The goal here is to find, among 11 crystals that contain copper, one with a mean nearest-neighbour distance of 2.2418 Å, within 0.0200 Å. Candidates were calculated one after another with MACE-MPA-0+D3(BJ) in MACE 0.3.16.

Below are the candidates with their mean atomic mass, a property known in advance.

```
candidate          mean atomic mass (u)
VCu3Se4 (P-43m)                      70
CuCl2 (C2/m)                         45
Cu2WSe2S2 (Fmm2)                     76
ScAlCu2O4 (C2/m)                     33
ScCuS2 (R-3m)                        43
NbCuS3 (R3c)                         51
CuSiSbS (R3m)                        61
VCu3O4 (I-42m)                       38
CuSiO3 (Ibam)                        28
AlGaCu2O4 (P-3m1)                    36
Cu2GeSe3 (Cc)                        73
```

Earlier results for crystals that contain copper show that those with a higher mean atomic mass mostly have a larger mean nearest-neighbour distance. This guides the choice of the next candidate.

First in line is Cu2WSe2S2. Its mean nearest-neighbour distance is 2.3004 Å. The result lies above the target. We therefore moved to a lower mean atomic mass and tried VCu3Se4 (70 u), which gives 2.3742 Å. Here VCu3Se4 moved the result away from the target, against expectation from the rule of thumb. The mean atomic mass alone does not settle it, and we go on. Since the value is too high, the next candidate should have a lower mean atomic mass. That is CuSiSbS, at 61 u, and it yields 2.2729 Å. Since the value is too high, the next candidate should have a lower mean atomic mass. That is CuCl2, at 45 u, and it yields 2.2780 Å. The result for CuCl2 moved away from the target, against the rule of thumb, so the mean atomic mass is not all that matters. The search continues. Since the value is too high, the next candidate should have a lower mean atomic mass. That is ScCuS2, at 43 u, and it yields 2.2319 Å. The search is finished: this is the crystal that was sought, found after five runs.